# A target Debye temperature among crystals of space group P3m1

We are looking among 15 crystals of space group P3m1 for one with a Debye temperature of 198 K, give or take 10 K. Each candidate is calculated separately with SevenNet-l3i5 in SevenNet 0.13.0. Here is the mean atomic mass of every candidate, which we know beforehand.

```
candidate    mean atomic mass (u)
TaNbSi3C5                      42
Al3NiPt                        67
Hf3Nb3Al2C4                    76
Zn2Cd2SeS3                     66
AlGa4InAs6                     73
Cd4SeS3                        78
AlGa4InP6                      51
Cr2WMoN4                       55
Ga6As5P                        69
TaNbC                          95
Co2RhRu                        80
BaTiSe3                        84
CoHgAsBr                      104
AlGa4InN6                      42
In2SbP                         96
```

Earlier results for crystals of space group P3m1 show that those with a higher mean atomic mass mostly have a lower Debye temperature. We use this to choose the next candidate. The first calculation, for Zn2Cd2SeS3, gives a Debye temperature of 225 K. That is too high, so the next pick has a higher mean atomic mass: Ga6As5P, at 69 u. It gives 292 K. The result for Ga6As5P moved away from the target, against the rule of thumb, so mean atomic mass is not all that counts. We continue. Since that is too high, we choose BaTiSe3, with a higher mean atomic mass of 84 u, and obtain 154 K. Since that is too low, we choose Cd4SeS3, with a lower mean atomic mass of 78 u, and obtain 199 K. That is close enough to 198 K. This crystal is the answer, and the search took four runs.